The aim is to find the strain along [0001] under uniaxial stress for which Ga3InO6 (R3) has a maximum zone-centre phonon frequency without LO shift of 648.2 cm⁻¹, to within 0.8 cm⁻¹. Calculations with PET-OMAD-S, carried out in UPET, serve this purpose. Calculations can be performed only at the following settings: -1.2, 0, +1.2 and +2.4 %.

At 0 %, the first run produces a value of 643.9 cm⁻¹. This value is too low, and a single run does not indicate in which direction to proceed. A second run is therefore made at +1.2 %, giving 638.6 cm⁻¹. According to a linear estimate from the last two runs, the target lies at about -1.0 %. The calculation is carried out at -1.2 %, the nearest available setting, and produces 648.3 cm⁻¹. The target is thereby reached within the tolerance, and the search closes after three runs.